**A crystal with a set formation energy, sought among crystals of 5 elements**

Which of 11 crystals of 5 elements has a formation energy of -0.55 eV/atom, to within 0.10 eV/atom? To answer this, the formation energy is calculated for one candidate at a time, with PBE in VASP. For each candidate, the volume per atom is already known from previous calculations. These values are collected below.

```
candidate               volume per atom (Å³)
Ca3Zn6BiAs3P2 (P31m)                  21.778
HfSiGe3SnAs8 (Pm)                     27.111
Hf2Si4SnPbO16 (Imm2)                  10.450
AlGaIn4As2P4 (Cm)                     25.413
Mg4Cd2Te3Se2S (Cm)                    30.614
BaCaTi4Pb2O12 (Amm2)                  13.788
CsKGaAgF6 (F-43m)                     17.226
MgSnPb4Se2S4 (Pm)                     26.292
BaSrScNbO6 (P4/nmm)                   14.037
BaSr2Sn4PbO12 (I4/mmm)                14.110
Ga5In3SbAsP6 (Cm)                     24.311
```

Among crystals of 5 elements, a larger volume per atom has mostly gone together with a higher formation energy in earlier results, and this is used to choose among the candidates. For the first candidate, Hf2Si4SnPbO16, the formation energy comes out at -2.36 eV/atom. Since the value falls short of the target, the next candidate should have a larger volume per atom. This is Ca3Zn6BiAs3P2, at 21.778 Å³, which yields -0.59 eV/atom. This crystal is therefore the one we were looking for, and no further candidates need checking.